## Finding a target bulk modulus within crystals that contain titanium

Which of 13 crystals that contain titanium has a bulk modulus of 182 GPa, within 6 GPa? Candidates are calculated one by one with MACE-MPA-0+D3(BJ) in MACE. Earlier calculations give the volume per atom of each candidate:

```
candidate,volume per atom (Å³)
Mg2TiSiO6 (Cm),9.9
TiSiO4 (F-43m),20.7
HfTiGe2O8 (I-4),10.0
ZrTiO4 (Pmc2_1),18.4
Sr2ZrTiO6 (P4/m),13.1
Ba3HfTi2O9 (P-3m1),13.4
ZrTiSe2S2 (P3m1),21.6
BaSrHfTiO6 (F-43m),13.3
ZrHf2TiS8 (C2/m),21.1
Ti4SN4O (Cm),16.8
TiPtS4 (P2/m),18.8
BaCaTi2O6 (Fm-3m),12.2
Ti4Ni4SiGe3 (P-43m),14.4
```

The choice rests on earlier results for crystals that contain titanium. There, the bulk modulus is mostly lower where the volume per atom is larger.

1. A first run on BaSrHfTiO6 returns a bulk modulus of 173 GPa.
2. To bring the value up, the next candidate has a smaller volume per atom: Sr2ZrTiO6 (13.1 Å³). It returns 164 GPa.
3. The rule of thumb fails for Sr2ZrTiO6, whose result drifted from the target. More than volume per atom is at work. To bring the value up, the next candidate has a smaller volume per atom: HfTiGe2O8 (10.0 Å³). It returns 214 GPa.
4. The last two points suggest, on a straight line, a volume per atom of about 12.0 Å³. With 12.2 Å³, BaCaTi2O6 is the closest remaining choice, giving 186 GPa.

With this result, the crystal sought is identified.